Among 9 crystals of two elements, one is sought whose density is 13.5 g/cm³, within 0.4 g/cm³. Each candidate is calculated in turn, using PBEsol in GPAW 26.7.0.

The following table gives the mean atomic mass of every candidate. This property is known in advance.

```
candidate           mean atomic mass (u)
Si7Sn (P3m1)                       39.41
FeGe2 (I4/mcm)                     67.03
KCl (rock salt)                    37.27
TiH (P4_2/mmc)                     24.44
CdAg3 (Pnnm)                      109.00
MnAu (CsCl type)                  125.95
AlPt3 (Cu3Au type)                153.06
NiCu2 (fluorite)                   61.93
MgW (Cmmm)                        104.07
```

Earlier work on crystals of two elements gives a rule. A higher mean atomic mass mostly means a higher density. The search follows this rule.

The search begins with AlPt3, which gives 17.5 g/cm³.

The value is too high. So the search moves to a lower mean atomic mass. The next candidate is MnAu (125.95 u), which gives 13.4 g/cm³.

This is the crystal that was looked for. The search ends here.